Selection of a crystal by density from crystals that contain aluminium

We sought, among 8 crystals that contain aluminium, a crystal with a density of 11.69 g/cm³ to within 0.20 g/cm³. Candidates were calculated one after another with MACE-MPA-0 using MACE. The mean atomic mass of each candidate is already known and is listed below.

```
candidate     structure  mean atomic mass (u)
Al3InN4           Pm-3m                 31.47
TaAlPb2O6          Pmm2                 71.83
TiAlN2            P-4m2                 25.72
Ti3AlN            Pm-3m                 36.92
Al2Ni2Cu3Pt3         Pm                 94.72
TiTaAl3Co          Amm2                 61.45
Al3SbAs2           Cmcm                 58.76
Al2CoB6            R-3m                 19.75
```

For crystals that contain aluminium, earlier results indicate that the density is mostly higher where the mean atomic mass is higher. The search made use of this relation.

For TiAlN2, the first candidate, the calculation yields 3.79 g/cm³. With the value below the target, the search moved to Al2Ni2Cu3Pt3, a crystal with a higher mean atomic mass (94.72 u), which gives 11.65 g/cm³. As this value matches the target within the tolerance, the search ends with this crystal, after two runs in total.